Goal: pick, from 11 crystals that contain lithium, a crystal with a Young's modulus of 201.26 GPa within 8.00 GPa. The Young's modulus comes from SevenNet-l3i5 runs in SevenNet 0.13.0, one candidate at a time. Earlier calculations give the formation energy of each candidate, as listed below.

| candidate | formation energy (eV/atom) |
|---|---|
| LiAu3O2 (R-3m) | -0.4713 |
| CsLiTa2O6 (P4/mmm) | -2.4561 |
| Na3LiB4O8 (P1) | -2.2681 |
| Li3VTe3S (R3m) | -0.7553 |
| NaLi2F3 (I4/mmm) | -2.8485 |
| LiAlFe4Se8 (F-43m) | -0.3951 |
| Li4AlGa2InO8 (C2) | -2.1019 |
| K2LiOs2O6 (R-3) | -1.2621 |
| LiTaO3 (R-3c) | -2.6954 |
| LiNbO3 (R-3c) | -2.4479 |
| NaLiS2 (P6_3/mmc) | -0.8171 |

Earlier results for crystals that contain lithium show that a higher formation energy mostly goes with a lower Young's modulus. This guides the choice of the next candidate.

The first calculation, for LiTaO3, returns a Young's modulus of 224.50 GPa. Too high. The next choice is LiNbO3, with a higher formation energy of -2.4479 eV/atom, and it returns 202.77 GPa. This crystal fits the target of 201.26 GPa, and the search stops here.